Which of 11 films that contain arsenic has an electron affinity of 3.862 eV, within 0.020 eV? To find out, the electron affinity is calculated with PBEsol in SIESTA 5.4.2 for one candidate at a time. The crystal structures had been relaxed beforehand with PBE.

As a starting point, the band gap of each candidate is taken from earlier calculations and shown in the table.

```
candidate         crystal structure                    film  band gap (eV)
AlGa2As3(11-20)                P3m1                   4.1 Å          1.772
GaAlAs2(11-20)                 P3m1                  10.1 Å          1.369
Ga5Sb3As2(11-20)                R3m                   8.5 Å          0.796
AlIn2As2N(100)                 Imm2                   3.8 Å          0.743
Al5As4P(11-20)                  R3m                   8.0 Å          1.158
GaInAsN(11-20)                 P3m1                   3.7 Å          1.378
CdHgAsI(11-20)                  R3m                   4.6 Å          2.196
Al3Ga2As5(11-20)                R3m                   4.1 Å          1.832
Al5As2P3(100)                     –  8 Å, As at the surface          1.279
Ga5SbAs4(11-20)                 R3m                   4.1 Å          1.470
AlGaAsN(11-20)                  R3m                   5.3 Å          0.506
```

Among films that contain arsenic, a larger band gap has mostly gone together with a smaller electron affinity in earlier results, and the search makes use of this. We begin with Ga5SbAs4(11-20), which gives 3.635 eV. Being too low, the value points to a smaller band gap. Accordingly, Al5As4P(11-20) (1.158 eV) is calculated next, giving 4.177 eV. According to a straight line through the two most recent results, the target corresponds to a band gap of about 1.339 eV. Of the crystals not yet calculated, GaAlAs2(11-20), with 1.369 eV, lies nearest, and it gives 3.870 eV. Since this falls within the tolerance, the search is complete and this crystal is the answer.